## How to pick, from crystals that contain nitrogen, a crystal with a chosen electronic permittivity

Here we search 11 crystals that contain nitrogen for one with an electronic permittivity of 5.014, with a tolerance of 0.070. Each step is an r2SCAN+D3(BJ) calculation in the unnamed code for a single candidate. The structures used here were relaxed beforehand with PBEsol, another method. From earlier calculations, we already know the band gap of each candidate. They are listed here.

```
candidate        band gap (eV)
HfSi3Ge2N8 (Pm)          3.150
Zr2HfSi3N8 (Pm)          2.394
Si3N4 (I-43d)            4.725
Ge3N4 (Fd-3m)            2.661
Ge3N4 (I-43d)            2.354
Sc3Al2InN6 (Cm)          1.611
Si3N4 (Fd-3m)            4.015
Si5GeN8 (I-4)            4.232
SiGe5N8 (I-4)            2.737
Ge3N4 (P6_3/m)           2.602
Ge2SiN4 (I-42d)          3.107
```

When we look at earlier results for crystals that contain nitrogen, a larger band gap tends to go with a lower electronic permittivity. That gives us a sensible way to choose.

First up is Si3N4 (I-43d), for which we obtain 4.386. To bring the value up toward the target, we try Si3N4 (Fd-3m), with a smaller band gap of 4.015 eV. The result is 4.917. Since the value falls short, we look for a smaller band gap. HfSi3Ge2N8 has 3.150 eV, and its result is 4.782. The rule of thumb did not hold for HfSi3Ge2N8, whose result moved away from the target. Other things besides the band gap play a role, so the search goes on. Since the value falls short, we look for a smaller band gap. SiGe5N8 has 2.737 eV, and its result is 5.155. A linear estimate from the last two results suggests a band gap of about 2.893 eV. Among the crystals still left, Ge2SiN4 is nearest, at 3.107 eV. Its result is 4.992. This lies within the tolerance, so the search ends with this crystal.